This section determines the biaxial strain in the (001) plane required for TaNbO5 (Pmn2_1) to reach a volume per atom of 13.63 Å³ within 0.05 Å³. All runs were performed in VASP at the PBEsol level. Calculations are available only at -3, -1.5, 0, +1.5 and +3 %.

The search was started at +3 %, where a value of 14.33 Å³ was obtained.

Because stretching a crystal usually gives it more volume, a result that is too high indicates on which side the next setting lies. +1.5 % was therefore run, giving 14.08 Å³.

From a straight line through the last two points, the target is expected at approximately −1.2 %, so the nearest available setting, −1.5 %, was used next, giving 13.60 Å³.

The target of 13.63 Å³ is thereby met within the tolerance, and the search was stopped.